GaInAsP (R3m): biaxial strain in the (0001) plane for a specified mean nearest-neighbour distance

At which biaxial strain in the (0001) plane does GaInAsP (R3m) have a mean nearest-neighbour distance of 2.447 Å, within 0.002 Å? This is determined with LDA calculations in VASP 6.6.1. The answer must come from runs at -2.4, -1.2, 0, +1.2 and +2.4 %, since these are the only settings that can be computed.

Run 1 is at -1.2 %: 2.438 Å. The current value is too low, and stretching a crystal usually moves its atoms apart. The search therefore moves to +1.2 %. The result there is 2.456 Å. From a straight line through the last two points, the target lies near 0.0 %. At 0 %, the nearest setting, the result is 2.448 Å. This is close enough to 2.447 Å. The search is complete.

The table gives every run from the preceding steps, ordered as they were performed.

| strain (%) | mean nearest-neighbour distance (Å) |
|---|---|
| -1.2 | 2.438 |
| 1.2 | 2.456 |
| 0 | 2.448 |